The aim is to find the strain along [1-100] under uniaxial stress at which the uniaxial stress of BaSi2 (P6/mmm) reaches -0.301 GPa, to within 0.030 GPa. Calculations with PBEsol in VASP are used for this. Only the following settings can be calculated: -1, -0.5, +0.5 and +1 %.

At -0.5 %, the first result is -0.114 GPa. Because more stretching needs more tensile stress, a value that is too high points towards -1 %. That setting yields -0.282 GPa. This is within the tolerance, so the search ends.